Which of 10 films that contain tungsten has a net spin moment per atom of 0.78 μB, within 0.02 μB? The net spin moment per atom is calculated for one candidate at a time with PBEsol in GPAW.

The following table gives the mean nearest-neighbour distance of the candidates, taken from earlier calculations.

| candidate | crystal structure | film | mean nearest-neighbour distance (Å) |
|---|---|---|---|
| CoWSi(110) | – | 8 Å, W at the surface | 2.31 |
| VW2Si6(010) | Immm | 3.9 Å | 2.49 |
| Co3W(0001) | P6_3/mmc | 4.0 Å | 2.38 |
| TaWMo3C5(010) | – | 14 Å, Ta at the surface | 2.15 |
| VWMo3C5(010) | – | 14 Å, V at the surface | 2.12 |
| Fe3W(111) | Cu3Au type | 6.2 Å | 2.50 |
| Mn2AlW(110) | Heusler | 8.3 Å | 2.49 |
| NbWMo3C5(010) | – | 14 Å, Nb at the surface | 2.15 |
| Co3W2Si4(111) | – | 9 Å, W at the surface | 2.31 |
| VWSi4(0001) | – | 9 Å, V at the surface | 2.49 |

To decide which candidate to try, we use what is known about films that contain tungsten. Earlier results show that those with a larger mean nearest-neighbour distance mostly have a larger net spin moment per atom. Starting with VWSi4(0001), we obtain 0.15 μB. This is too low, so the next candidate should have a larger mean nearest-neighbour distance. We take Fe3W(111), whose mean nearest-neighbour distance is 2.50 Å. It gives 0.79 μB. The result lies within the tolerance around the target, which makes this crystal the answer to the search.